# Worked example: which biaxial strain in the (010) plane yields the wanted in-plane stress for HfSnO4 (P2_1/m)

The in-plane stress of HfSnO4 (P2_1/m) depends on the biaxial strain in the (010) plane. We look for the biaxial strain in the (010) plane at which it equals 1.300 GPa, within 0.200 GPa. All runs use PET-OMat-S in UPET. The calculations are limited to the settings -1, -0.5, +0.5 and +1 %.

Step 1: run at +1 %. The value is 2.263 GPa. Physics helps here: more stretching needs more tensile stress. The current value is too high. So we move to −0.5 %. Its result is −1.256 GPa.

A linear estimate from the last two runs gives about +0.59 %. The nearest setting we can use is +0.5 %. There the value is 1.160 GPa. This is within the tolerance. The search ends here.